Finding a suitable mean nearest-neighbour distance among crystals that contain zirconium

The task is to find which of 12 crystals that contain zirconium has a mean nearest-neighbour distance of 2.6624 Å, within 0.0200 Å. We shall calculate the mean nearest-neighbour distance with PET-OMat-S in UPET 0.3.1, taking one candidate after another.

We can make use of the mean atomic mass, which is known for every candidate and given in this table.

| candidate | structure | mean atomic mass (u) |
|---|---|---|
| Zr4Ge3Sn | P3m1 | 88 |
| Zr4Si7Ge | C2 | 53 |
| BaSc2ZrO6 | P4/mmm | 41 |
| ZrVSiN | R3m | 46 |
| Zr2HfCN2 | Imm2 | 67 |
| Zr7HfC8 | C2/m | 57 |
| NaLi2ZrCuSe4 | P-42m | 56 |
| ZrNb2N3 | Immm | 53 |
| ZrMnCu2 | P4mm | 68 |
| ZrV4N5 | I4/mmm | 37 |
| ZrTiSn2S8 | C2/m | 53 |
| Zr2HfVO8 | P-4m2 | 45 |

We can use earlier results for crystals that contain zirconium here: those with a higher mean atomic mass mostly have a larger mean nearest-neighbour distance, so this guides the choice.

1. First, Zr4Ge3Sn: the calculation gives 2.7183 Å.
2. The result is above the target, so the next candidate should have a lower mean atomic mass. We choose ZrMnCu2, with 68 u, and get 2.6473 Å.

That falls within the tolerance, so the search among the crystals is complete.